**Tuning the volume per atom of Zn3SeS2 (P3m1) through the biaxial strain in the (0001) plane**

The target for Zn3SeS2 (P3m1) is a volume per atom of 20.577 Å³, within 0.050 Å³. The setting to find is the biaxial strain in the (0001) plane, and PBEsol calculations in VASP are used for it. The choice is limited to 0, +1.2, +2.4 and +3.6 %. Settings in between can't be run.

The first run, at 0 %, gives 20.258 Å³. So far the result is too low. We know that stretching a crystal usually gives it more volume. That points to +2.4 %, which gives 20.936 Å³. The last two runs, joined by a straight line, point to about +1.1 %. So the next run is at +1.2 %, the nearest setting available, and it gives 20.602 Å³. Good enough. The search is finished.